For W2SeS3 (P3m1), we ask which share of W replaced by Nb gives a density of states near the Fermi level of 0.678 states/eV per atom, with a tolerance of 0.020 states/eV per atom, and answer it with PBE+D3(BJ) runs in the unnamed code. Runs can be performed at 25, 50, 75 and 100 %, but not at any intermediate setting.

The first calculation, at 25 %, yields 0.198 states/eV per atom.

The first run used an end setting of the range and gave a value that is too low, so only settings on one side remain. We therefore continue with 50 %, which gives 0.390 states/eV per atom.

Not far enough yet. Continuing to 75 % gives 0.540 states/eV per atom.

A straight line through the last two runs reaches the target at about 98 %. The nearest available setting, 100 %, gives 0.691 states/eV per atom.

This matches the target of 0.678 states/eV per atom within the tolerance, so the search ends.